This search goes through 12 films with (110) faces looking for an electron affinity of 4.03 eV (tolerance 0.20 eV). Each candidate is calculated on its own, using PBE+D3(BJ) in VASP 6.6.1. Before these calculations, all structures had been relaxed with PBEsol. From earlier calculations we already know the band gap for every candidate. Here they are:

| candidate | crystal structure | film | band gap (eV) |
|---|---|---|---|
| GeSn(110) | zinc blende | 4.3 Å, H-capped | 1.523 |
| NaLiAl2Se4(110) | C222_1 | 13.2 Å | 2.445 |
| MgZnO2(110) | P4/mmm | 10.6 Å | 1.304 |
| Na2BrCl(110) | P4/mmm | 11.5 Å | 4.669 |
| CsRbCl2(110) | P4/mmm | 13.5 Å | 4.629 |
| Sn2SeS3(110) | Imm2 | 15.7 Å | 0.574 |
| GaAs(110) | zinc blende | 12.1 Å | 0.885 |
| KHS(110) | P2_1/m | 9.5 Å | 3.237 |
| BeO(110) | P4_2/mnm | 11.4 Å | 1.604 |
| GeO2(110) | rutile | 15.7 Å | 1.458 |
| CsI(110) | CsCl type | 6.4 Å | 3.523 |
| ZnTe(110) | zinc blende | 19.3 Å | 1.596 |

For films with (110) faces, past results show band gap and electron affinity mostly moving in opposite directions: a larger band gap, a smaller electron affinity. That steers the search.

First candidate: GeSn(110), with an electron affinity of 3.35 eV. Too low, so we chose Sn2SeS3(110), with a smaller band gap of 0.574 eV. It gives 5.25 eV. Linear estimate: a band gap of about 1.183 eV. The nearest remaining candidate is MgZnO2(110) at 1.304 eV, which gives 3.16 eV. From a straight line through the last two results, we'd want a band gap near 1.000 eV. GaAs(110) comes nearest (0.885 eV) and gives 4.00 eV. So this crystal is the one the search was after. Done after four runs.